## Screening crystals of four elements by transverse speed of sound

We want a crystal with a transverse speed of sound of 2.99 km/s, to within 0.09 km/s, from a list of 9 crystals of four elements. The calculations, with PET-OMat-S in UPET, go one candidate at a time. The following table shows the mean atomic mass of each candidate, a property available before the search begins.

<table>
<tr><th>candidate</th><th>structure</th><th>mean atomic mass (u)</th></tr>
<tr><td>Al3FeNi3Ag</td><td>P4mm</td><td>52.6</td></tr>
<tr><td>Hf2TiNiSi4</td><td>Pm</td><td>72.0</td></tr>
<tr><td>FeRuBi2O6</td><td>R3</td><td>67.1</td></tr>
<tr><td>CsBiP2Se6</td><td>P2_1</td><td>87.8</td></tr>
<tr><td>Na3CaYTe4</td><td>P-43m</td><td>78.7</td></tr>
<tr><td>TiAlWC</td><td>P6_3mc</td><td>67.7</td></tr>
<tr><td>SrZrPd2Bi2</td><td>R3m</td><td>134.9</td></tr>
<tr><td>NiPdPtSi6</td><td>Imm2</td><td>58.7</td></tr>
<tr><td>HfTiNb2N4</td><td>P2/m</td><td>58.5</td></tr>
</table>

Earlier results for crystals of four elements show that those with a higher mean atomic mass mostly have a lower transverse speed of sound. This trend guides the choice among the candidates.

The calculation for NiPdPtSi6, the first candidate, gives 1.48 km/s. Too low, so we move to a lower mean atomic mass. The choice is Al3FeNi3Ag, whose mean atomic mass is 52.6 u, and its result is 2.98 km/s. This result is within the tolerance, and so this crystal is the answer to the search.